## Finding the biaxial strain in its plane that gives AlGaIn4Te3Se3 (single layer) the band gap we want

The question here is simple: which biaxial strain in its plane gives AlGaIn4Te3Se3 (single layer) a band gap of 1.63 eV, to within 0.03 eV? We answer it step by step with PBE calculations in VASP 6.6.1. Note for beginners: the structures were not relaxed with the same method. That step was done beforehand with r2SCAN. You cannot pick any setting you like, though. A run can be carried out at -1.5, -0.75, 0, +0.75 and +1.5 % only.

A first run at 0 % returns 1.50 eV. Too low, then. One run alone does not show the direction, so we also run at −0.75 %, which gives 1.63 eV. That falls within the tolerance, and the search is complete.